At which share of S replaced by N does the lattice parameter b of ScS (rock salt) come to 3.6547 Å, within 0.0200 Å? This is determined from PBEsol calculations carried out in CP2K. The available runs are restricted to 0, 33.3, 66.7 and 100 %, and no intermediate settings can be computed.

The initial run is made at 66.7 % and yields 3.3421 Å.

This is below the target. To establish which way the value changes, a second run is made at 0 %, with the result 3.6464 Å. The result is within the tolerance, so the search is complete after two runs.